Task: find the biaxial strain in its plane that brings the mean nearest-neighbour distance of GeSeS (single layer) to 2.500 Å. The result may deviate by 0.003 Å. We compute with PW91 in VASP. The search is limited to the settings -1.5, 0, +1.5 and +3 %.

At +1.5 %, the first run yields 2.518 Å. The value so far is too high. We know that stretching a crystal usually moves its atoms apart. The next setting is therefore -1.5 %. It gives 2.483 Å. A straight line through the last two runs reaches the target at about 0.0 %. The nearest available setting is 0 %. It gives 2.500 Å. This is close enough. The search is complete after three runs.

The next table gives each run from this solution in sequence.

<table>
<tr><th>strain (%)</th><th>mean nearest-neighbour distance (Å)</th></tr>
<tr><td>1.5</td><td>2.518</td></tr>
<tr><td>-1.5</td><td>2.483</td></tr>
<tr><td>0</td><td>2.500</td></tr>
</table>